Out of 16 crystals of two elements we seek one whose density is 8.6 g/cm³ to within 0.4 g/cm³, computing the density for one candidate at a time with AM05 in SIESTA. For every candidate, the mean atomic mass is known in advance:

| candidate | structure | mean atomic mass (u) |
|---|---|---|
| MnFe2 | Fmmm | 55.54 |
| InPd5 | P-62m | 107.82 |
| SrH2 | fluorite | 29.88 |
| ZrCo2 | cubic Laves | 69.70 |
| CuO | P4_2/mmc | 39.77 |
| TiZn | WC type | 56.62 |
| ZnCl2 | I-42d | 45.43 |
| ZnTe | P6_3mc | 96.49 |
| In2O3 | P3_121 | 55.53 |
| CdAu | R-3m | 154.69 |
| ZnRh | CsCl type | 84.14 |
| CoAu | R-3m | 127.95 |
| CsBr | rock salt | 106.41 |
| AgMo | Cmmm | 101.91 |
| ZnO | rock salt | 40.69 |
| LaBi3 | Cu3Au type | 191.46 |

The choice of candidates is guided by a trend seen in earlier results for crystals of two elements: where the mean atomic mass is higher, the density is mostly higher as well. In2O3 is calculated first, and its density is 7.3 g/cm³. The value is too low. We move to a higher mean atomic mass and take ZrCo2 (69.70 u), which gives 8.8 g/cm³. This value satisfies the tolerance, and the search among the crystals stops with this one.